Among 11 films that contain gallium, I searched for one whose minimum direct gap is 0.89 eV to within 0.04 eV. Each candidate was calculated separately with PBEsol in GPAW. I start from the mean nearest-neighbour distance of the candidates, which earlier calculations have already determined. The values are listed below.

```
candidate,crystal structure,film,mean nearest-neighbour distance (Å)
Ga2GeS(110),I-42d,11.9 Å,2.414
GaAlAs2(11-20),P3m1,4.0 Å,2.407
Ga5InAs6(010),Cm,18.2 Å,2.467
Al4GaAs5(010),Cm,4.0 Å,2.403
GaInSe2(100),Pmn2_1,7.9 Å,2.542
NaLiGa2Te4(100),I-4,13.5 Å,2.654
NaGaTe2(101),I4/mcm,13.0 Å,2.761
LiGaSe2(110),I-42d,10.4 Å,2.410
GaInAs2(010),Cm,8.3 Å,2.498
Ga2Se3(010),–,"12 Å, Se at the surface",2.379
GaAs(110),zinc blende,10.1 Å,2.450
```

Among films that contain gallium, earlier results indicate that a larger mean nearest-neighbour distance usually comes with a smaller minimum direct gap. This tells me which candidate to try.

My first calculation was for Al4GaAs5(010). It gave 1.95 eV. The result is above the target. Next came GaInSe2(100), with a larger mean nearest-neighbour distance of 2.542 Å, which gave 1.01 eV. Since the value exceeds the target, I took NaLiGa2Te4(100), whose mean nearest-neighbour distance is larger at 2.654 Å. The result was 1.51 eV. Against the rule of thumb, NaLiGa2Te4(100) moved away from the target. Since the mean nearest-neighbour distance does not decide everything, I carried on. To bring the value down, I picked NaGaTe2(101), with a larger mean nearest-neighbour distance (2.761 Å), and got 0.92 eV. With this result inside the tolerance, I have found the crystal, after four runs.